There are 12 candidates, all crystals of space group P3m1 that contain sulfur. The goal is a band gap of 0.54 eV, with a tolerance of 0.06 eV. Calculations use PW91 in FLEUR MaX-R8.1, one crystal at a time. These calculations start from structures relaxed with PBE. Below, each candidate appears with its known mean atomic mass.

```
candidate  mean atomic mass (u)
Zn3CdS4                    54.6
MgCd2SeS2                  65.4
Zn3HgSeS3                  71.5
ZnSn2S3                    66.5
CdHgSeS                   106.0
InAgSO                     67.7
ZnCd2S3                    64.4
CdPbSeS                   107.7
ZnS                        48.7
ZnCdSeS                    72.2
Cd3HgSeS3                  89.1
CdHg3S4                   105.3
```

For crystals of space group P3m1 that contain sulfur, mean atomic mass and band gap tend to move in opposite directions. Earlier results show a higher mean atomic mass mostly paired with a smaller band gap. This steers the choice.

The search starts with ZnS. The result is 1.99 eV. Too high. Cd3HgSeS3, with a higher mean atomic mass of 89.1 u, comes next. It yields 0.29 eV. The result is too low. Next is ZnCdSeS, with a lower mean atomic mass (72.2 u). It gives 0.57 eV. The result matches 0.54 eV. This crystal is the answer.